Which of these 13 crystals of three elements has a bulk modulus of 40.4 GPa, within 6.0 GPa? Each candidate is calculated in turn, with PET-MAD-S 1.6 in UPET 0.3.1. Each candidate has a known volume per atom from earlier work. The values are these:

```
candidate,volume per atom (Å³)
SiGe3Sn2 (Cm),26.29
MgHg3S4 (Amm2),25.26
Ti2AlCu (I4/mmm),14.85
Cd3Se2S (Immm),22.00
HfTaIr6 (Fm-3m),15.07
VMoSi2 (Pmmm),13.38
Y2InN3 (I4/mmm),14.08
ScTaC2 (P6_3/mmc),11.75
Al2CoRu (P4/mmm),12.40
Mg6SeS5 (P31m),23.29
Cd5Se4S (Immm),22.37
Ga3P2N (P3m1),17.15
BaCd2Sb2 (P-3m1),32.70
```

The choice rests on earlier results for crystals of three elements. In these, the bulk modulus mostly falls as the volume per atom rises. First candidate: Mg6SeS5, giving 55.8 GPa. The last result is too high. So a crystal with a larger volume per atom is next: MgHg3S4, with 25.26 Å³. It gives 55.1 GPa. The result is above the target. So the next pick is SiGe3Sn2, with a larger volume per atom of 26.29 Å³. It gives 56.1 GPa. With SiGe3Sn2 the result got worse, not better. So the volume per atom is not the whole story. The search continues. Since the result is too high, the next candidate has a larger volume per atom. This is BaCd2Sb2, with 32.70 Å³. Its result: 39.4 GPa. The tolerance is met, so this is the crystal we wanted.